The question here is which of 11 crystals that contain lithium has a volume per atom of 13.4 Å³, within 0.7 Å³. We calculate the volume per atom one candidate at a time, with PBE in VASP.

We already have the mean atomic mass of all candidates. Here it is:

```
candidate	mean atomic mass (u)
Li2InNi (P-43m)	47
Li2Ti (P6_3/mmc)	21
Li2NCl (P-6m2)	16
NaLi2F3 (I4/mmm)	16
Li2AlGaO4 (C2/m)	22
Li2TbFe9 (R-3m)	56
LiI (NiAs type)	67
LiGaTe2 (I-42d)	83
LiTaO3 (Amm2)	47
Li6LaYAs4 (P2/m)	47
Ca2Li2SbAs (Pmm2)	48
```

In earlier results for crystals that contain lithium, the volume per atom was mostly larger where the mean atomic mass was higher. We use that to pick the next candidate. Our first calculation is for Ca2Li2SbAs, with a result of 23.9 Å³. We need to come down, so we try Li2NCl, whose mean atomic mass of 16 u is lower. The calculation gives 13.2 Å³. That matches 13.4 Å³ within the tolerance, so this crystal is the one, found after two runs.